Which of 10 crystals that contain strontium has an elastic constant C44 of 59.2 GPa, within 3.0 GPa? To answer this, the elastic constant C44 is calculated for one candidate at a time with PBE in VASP 6.6.1.

The following table lists the volume per atom of the candidates, drawn from calculations carried out earlier.

| candidate | structure | volume per atom (Å³) |
|---|---|---|
| SrLi4Se2Br2 | P4/mmm | 26.1 |
| SrSi2 | CdI2 type | 23.7 |
| SrTi2PbO6 | P4mm | 12.9 |
| Sr2ZrSnO6 | P4/mmm | 14.2 |
| BaSr2TiSn2O9 | P-3m1 | 13.6 |
| Sr2PH | P4/mmm | 25.2 |
| Sr3Zr2SnO9 | P4/mmm | 14.3 |
| BaSrZr2O6 | P4/mmm | 14.9 |
| Sr2ZrPbO6 | P4/mmm | 15.1 |
| CsSrI3 | cubic perovskite | 54.4 |

The choice is guided by earlier results for crystals that contain strontium: within that group, those with a larger volume per atom mostly show a lower elastic constant C44. Beginning with BaSrZr2O6, the result is 76.7 GPa. Too high, so the search moves to a larger volume per atom. SrSi2, at 23.7 Å³, yields 41.9 GPa. A straight line through the last two results puts the target at a volume per atom of about 19.3 Å³. Of the candidates left, Sr2ZrPbO6 comes closest (15.1 Å³), and it gives 59.9 GPa. This crystal matches the target within the tolerance and is the one sought.